Search over thickness of a film with (100) faces for a target surface energy in NbAs2 (C2/m)

The task is to find the thickness of a film with (100) faces at which the surface energy of NbAs2 (C2/m) reaches 1.419 J/m², within 0.004 J/m², using PBE calculations in VASP. Runs are possible at 4.1, 8.2, 12.3 and 16.4 Å only, so the answer has to be one of these settings.

At 8.2 Å, the first run yields 1.369 J/m². Since the value is below the target and a single run gives no direction, a second run follows at 16.4 Å, giving 1.420 J/m². With this value inside the tolerance, the search stops after two runs.